The aim here is to find the pressure at which Na3LiZn2S4 (Imm2) has a lattice parameter b of 7.7418 Å, within 0.0300 Å, using PBEsol calculations in VASP 6.6.1. The workflow supports runs at the following settings only: 0, 5, 10 and 20 GPa.

A first calculation at 0 GPa returns 8.4426 Å. Because pressure usually shortens the lattice parameters and the current value is too high, the workflow selects 10 GPa as the next setting. It returns 8.0130 Å. Drawing a straight line through the two most recent points suggests about 16.3 GPa. The closest setting that can be used is 20 GPa, yielding 7.7448 Å. This lies within the tolerance, so the search ends.

For reference, the runs are tabulated below in the sequence in which they were made.

```
pressure (GPa)   b (Å)
0               8.4426
10              8.0130
20              7.7448
```